At what pressure does the density of Al2SbP (R3m) reach 3.60 g/cm³ within 0.02 g/cm³? Runs with PBEsol in Quantum ESPRESSO 7.5 settle this. Calculations are available only at 0, 2, 4 and 8 GPa, so the answer must be chosen from these settings.

The search begins at 0 GPa with a value of 3.50 g/cm³. Because pressure raises the density, a value that is too low calls for a move to 2 GPa. That setting gives 3.60 g/cm³. The target is reached at 2 GPa, where the value is 3.60 g/cm³. In all, two runs were needed.